The question is which strain along [001] under uniaxial stress gives ZnS (zinc blende) a uniaxial stress of -0.9 GPa, to within 0.1 GPa. I answered it with PET-MAD-S 1.6 calculations in UPET 0.3.1. Runs are only available at -2, -1, +1 and +2 %.

First run at -2 %, result -1.1 GPa. Since more stretching needs more tensile stress and the value so far is too low, +1 % is the next setting to try. It gives 0.6 GPa. The target lies between the results at -2 % and +1 %, so next is -1 %: -0.5 GPa. So the search ends without a match. Between neighbouring settings -2 % and -1 % the result passes -0.9 GPa, but neither is close enough. Best is -2 %, giving -1.1 GPa. Interpolating linearly, -0.9 GPa would be reached at about -1.7 %.